**Controlling the mean nearest-neighbour distance of SrHf5 (P2/m) by strain along [010] under uniaxial stress**

Calculations with PET-OMAD-S in UPET serve to find the strain along [010] under uniaxial stress that brings the mean nearest-neighbour distance of SrHf5 (P2/m) to 3.074 Å, to within 0.001 Å. Calculations are available only at 0, +0.75, +1.5 and +2.25 %, so the answer must be chosen from these settings.

A first calculation at +1.5 % yields 3.081 Å.

The value so far is too high. Since stretching a crystal usually moves its atoms apart, the next run uses 0 %, which gives 3.065 Å.

A linear estimate places the target at about +0.84 %. At +0.75 %, the nearest available setting, the result is 3.074 Å.

This meets the target of 3.074 Å within the tolerance, and no further runs are needed.

The following table summarizes every run in the sequence in which it was carried out.

```json
[
  {"strain (%)": 1.5, "mean nearest-neighbour distance (Å)": 3.081},
  {"strain (%)": 0, "mean nearest-neighbour distance (Å)": 3.065},
  {"strain (%)": 0.75, "mean nearest-neighbour distance (Å)": 3.074}
]
```